The question is which of 13 crystals of space group P4/mmm has a maximum zone-centre phonon frequency without LO shift of 90.47 cm⁻¹, within 20.00 cm⁻¹. I answer it by calculating the candidates one after another with PBE in GPAW 26.7.0. Before choosing, I collected the volume per atom of each candidate from earlier calculations, as shown in the following table.

```
candidate  volume per atom (Å³)
Ba2SbI                    44.95
TaAl                      16.85
CdPbS2                    23.93
Al2CuIr                   13.58
NiRuGe2                   13.52
ZnCuO2                     9.87
NiMo                      13.19
Mg2HfTiO6                 12.61
ZrPbSeO2                  19.22
ScAlN2                    10.16
Ba2ZrSnO6                 14.81
RbPbIBr2                  45.61
MgIn                      23.33
```

Earlier results for crystals of space group P4/mmm indicate that the maximum zone-centre phonon frequency without LO shift tends to be lower when the volume per atom is larger, so I chose candidates with this in mind. The first candidate is Al2CuIr, with a maximum zone-centre phonon frequency without LO shift of 378.68 cm⁻¹. Since the result is too high, I moved to CdPbS2, whose volume per atom is larger at 23.93 Å³. The result is 173.45 cm⁻¹. The value is above the target. I therefore chose Ba2SbI, with its larger volume per atom of 44.95 Å³, and got 108.63 cm⁻¹. This crystal meets the target of 90.47 cm⁻¹, and I stopped the search here.